The target is a band gap of 5.23 eV, with a tolerance of 0.20 eV. We compute candidates from 12 crystals that contain silicon one after the other, using PBEsol+D3 in SIESTA. Earlier calculations give the volume per atom for every candidate, as the following table shows.

```json
[
  {"candidate": "SiO2 (rutile)", "volume per atom (Å³)": 7.8},
  {"candidate": "SrSiO3 (cubic perovskite)", "volume per atom (Å³)": 9.7},
  {"candidate": "Si4GeC5 (R3m)", "volume per atom (Å³)": 10.7},
  {"candidate": "SiPbCS (R3m)", "volume per atom (Å³)": 21.6},
  {"candidate": "LiAlSi (half-Heusler)", "volume per atom (Å³)": 17.0},
  {"candidate": "Si2GeO6 (C222)", "volume per atom (Å³)": 14.5},
  {"candidate": "Si3N4 (P6_3/m)", "volume per atom (Å³)": 10.5},
  {"candidate": "ZnSiN2 (R3m)", "volume per atom (Å³)": 10.3},
  {"candidate": "Mg6SiSn2 (Immm)", "volume per atom (Å³)": 23.8},
  {"candidate": "SiBPN4 (R3)", "volume per atom (Å³)": 11.9},
  {"candidate": "SiC (zinc blende)", "volume per atom (Å³)": 10.4},
  {"candidate": "Si2PbC3 (P3m1)", "volume per atom (Å³)": 12.8}
]
```

Among crystals that contain silicon, a larger volume per atom has mostly gone together with a smaller band gap in earlier results, and the search makes use of this. The first candidate is Si2PbC3, and its band gap comes out as 0.22 eV. To raise the result, we pick SiO2, whose volume per atom is smaller at 7.8 Å³. The calculation gives 5.26 eV. The value meets the target of 5.23 eV within the tolerance, so this crystal is the one we want.